I look for an effective hole mass of 3.5 mₑ, within 0.1 mₑ, among 11 crystals that contain germanium. The calculations are done with PBE in GPAW, one crystal at a time. These values rest on structures that had already been relaxed, using PBEsol rather than the present method.

From earlier calculations I already know the band gap of each candidate:

| candidate | structure | band gap (eV) |
|---|---|---|
| ZrSi2GeO8 | Pm | 1.62 |
| Si3GeC4 | Cm | 2.29 |
| Si6Ge5Sn | P31m | 0.33 |
| SiGe2SnO8 | Cmm2 | 1.77 |
| Ge3PbS4 | Cm | 0.51 |
| Cd2GeSnO6 | R3 | 0.91 |
| Si6GeSn3C2 | P3 | 0.60 |
| Cd2SiGeN4 | P2_1 | 1.41 |
| HfZn2GeO6 | R3 | 3.13 |
| Ge2Se3S | C2 | 1.52 |
| BaLi2GeSe4 | I-42m | 1.25 |

For crystals that contain germanium, I know from earlier results that the effective hole mass mostly rises with the band gap. Where I need a larger effective hole mass, I pick a candidate whose band gap is larger.

My first choice is Si6Ge5Sn, with a result of 0.2 mₑ. The value falls short, so I look for a larger band gap and pick HfZn2GeO6, at 3.13 eV. Its result is 3.5 mₑ. The result lies within the tolerance of the target, which makes this the crystal I wanted.